Locating a crystal with a chosen band gap among films that contain fluorine

This protocol describes a search through 12 films that contain fluorine for a band gap of 8.67 eV, within 0.20 eV. The candidates are calculated one by one with VASP at the r2SCAN level.

Earlier calculations already give the mean nearest-neighbour distance for every candidate. These values are collected in the following table.

| candidate | crystal structure | film | mean nearest-neighbour distance (Å) |
|---|---|---|---|
| PbF2(010) | Pnma | 9.6 Å | 2.378 |
| NaBF4(100) | Cmcm | 3.4 Å | 1.545 |
| KAsF6(11-20) | R-3 | 7.4 Å | 1.868 |
| NaF(110) | rock salt | 11.3 Å | 2.253 |
| BeF2(10-11) | P6_222 | 6.6 Å | 1.504 |
| BaSrF4(100) | P4/nmm | 8.4 Å | 2.503 |
| LuF3(11-20) | P-3m1 | 3.9 Å | 2.143 |
| ZnF2(110) | rutile | 10.2 Å | 1.984 |
| PbClF(11-20) | P6_3/mmc | 8.5 Å | 2.500 |
| CdF2(111) | fluorite | 9.3 Å | 2.341 |
| LuOF(0001) | R-3m | 12.4 Å | 2.261 |
| CaF2(010) | Pmc2_1 | 12.5 Å | 2.247 |

Previous results for films that contain fluorine suggest a rule we can use here: a larger mean nearest-neighbour distance mostly comes with a smaller band gap. We pick candidates accordingly. The first candidate is PbF2(010). Its band gap comes out as 4.72 eV. We are below the target and go to a smaller mean nearest-neighbour distance: the calculation for NaBF4(100), with a mean nearest-neighbour distance of 1.545 Å, yields 8.73 eV. This crystal is therefore the one we were looking for, and the search ends after two runs.